**A search over crystals of space group Cmmm that contain germanium for a given density**

Which of the 9 crystals of space group Cmmm that contain germanium reaches a density of 7.12 g/cm³, within 0.20 g/cm³? The candidates are calculated in turn with r2SCAN, using GPAW.

The candidates and their known mean atomic mass are as follows.

```json
[
  {"candidate": "HfGeO4", "mean atomic mass (u)": 52.52},
  {"candidate": "TiGeO4", "mean atomic mass (u)": 30.75},
  {"candidate": "HfTaCo4Ge4", "mean atomic mass (u)": 88.57},
  {"candidate": "ZrHfCo4Ge4", "mean atomic mass (u)": 79.60},
  {"candidate": "Ba3Ge4", "mean atomic mass (u)": 100.36},
  {"candidate": "GePbO4", "mean atomic mass (u)": 57.30},
  {"candidate": "W2SiGe", "mean atomic mass (u)": 117.10},
  {"candidate": "SiGeO4", "mean atomic mass (u)": 27.45},
  {"candidate": "ZrGeO4", "mean atomic mass (u)": 37.98}
]
```

In earlier results for crystals of space group Cmmm that contain germanium, the mean atomic mass and the density mostly rise together: a higher mean atomic mass goes with a higher density. This is used to select the next candidate.

1. The first candidate is TiGeO4, and its density comes out as 5.14 g/cm³.
2. The result falls short of the target. The next candidate therefore has a higher mean atomic mass: HfGeO4 (52.52 u), which gives 7.94 g/cm³.
3. According to a straight line through the last two points, the target lies at a mean atomic mass of about 46.14 u. The remaining candidate closest to this is ZrGeO4 (37.98 u), giving 5.69 g/cm³.

The rule guiding the search and the values computed so far both point to a mean atomic mass from 37.98 u to 52.52 u. Every candidate not yet tried lies outside this interval. The search therefore ends after three runs, with HfGeO4 closest at 7.94 g/cm³.